## The product of resistivity and mean free path of HfH2 (I4/mmm) as a function of biaxial strain in the (001) plane, and where it meets the target

We want to find the biaxial strain in the (001) plane at which HfH2 (I4/mmm) has a product of resistivity and mean free path of 19.508 ×10⁻¹⁶ Ω m², within 0.100 ×10⁻¹⁶ Ω m². The runs are done with PBEsol, using the unnamed code. The calculations are limited to a fixed set of settings, namely -1.6, -0.8, 0, +0.8 and +1.6 %, and no values in between are available.

The first calculation is done at 0 %. It gives 18.669 ×10⁻¹⁶ Ω m². The value is below the target. With a single point the direction is not yet known, so a second run follows at +0.8 %. It gives 19.137 ×10⁻¹⁶ Ω m². The straight line through the two most recent results crosses the target close to +1.43 %. So we run at +1.6 %, the nearest setting, and get 19.543 ×10⁻¹⁶ Ω m². The result is close enough to the target of 19.508 ×10⁻¹⁶ Ω m², and no further runs are needed.